A search for a given elastic constant C12 among crystals with the Heusler structure that contain tin

Task: among 13 crystals with the Heusler structure that contain tin, find one with an elastic constant C12 of 127 GPa, within 4 GPa. Each candidate is calculated separately with SevenNet-l3i5 in SevenNet 0.13.0.

For each candidate, the mean nearest-neighbour distance was obtained in earlier calculations. The values are collected here.

```
candidate,mean nearest-neighbour distance (Å)
FeRu2Sn,2.676
Ni2AgSn,2.684
AuPt2Sn,2.846
Ni2RuSn,2.619
Ni2PtSn,2.637
CoRu2Sn,2.671
Ni2PdSn,2.640
Ni2CuSn,2.585
Cu2AgSn,2.761
Ni2AuSn,2.683
CuAg2Sn,2.868
Cu2PdSn,2.697
Ni2WSn,2.641
```

The choice is guided by earlier results for crystals with the Heusler structure that contain tin, where a lower elastic constant C12 is mostly found together with a larger mean nearest-neighbour distance.

We start with Ni2PdSn. Its elastic constant C12 comes out as 146 GPa. Too high. A larger mean nearest-neighbour distance is needed, so Ni2AuSn (2.683 Å) is next, giving 151 GPa. For Ni2AuSn, the value moved the wrong way. The mean nearest-neighbour distance alone does not decide the outcome, so we keep going. With the value above the target, Cu2AgSn is chosen for its larger mean nearest-neighbour distance of 2.761 Å. It yields 105 GPa. From a linear estimate based on the last two results, the target lies near a mean nearest-neighbour distance of 2.724 Å. We take Cu2PdSn (2.697 Å) and get 128 GPa. The search among the candidates therefore ends with this crystal, whose result lies within the tolerance.